The aim is to find the biaxial strain in the (001) plane that brings the in-plane stress of AlAg2BS4 (I-4) to 0.60 GPa, to within 0.10 GPa. Calculations use r2SCAN in the unnamed code. Only the settings -1.5, -0.75, +0.75 and +1.5 % are available for runs.

Starting at -1.5 %, the calculation yields -1.25 GPa. So far the result is too low. Given that more stretching needs more tensile stress, -0.75 % is the natural next step, and it gives -0.60 GPa. The linear estimate from the last two runs is about +0.63 %. At +0.75 %, the nearest setting available, the result is 0.59 GPa. Since this falls within the tolerance, no further run is needed.